Adjustment of strain along [0001] under uniaxial stress to reach a set band gap for MgCN2 (R-3m)

For MgCN2 (R-3m), the strain along [0001] under uniaxial stress giving a band gap of 4.189 eV, to within 0.010 eV, was sought through a series of calculations with r2SCAN+rVV10 in VASP. The available settings were limited to -3, -2, -1 and 0 %, and no runs were made at other values.

The run at −2 % came first and gave 4.393 eV.
The result exceeded the target, but one run alone did not indicate the direction. A second run at 0 % gave 4.195 eV.
The target of 4.189 eV was thereby met within the tolerance, and the search ended after two runs.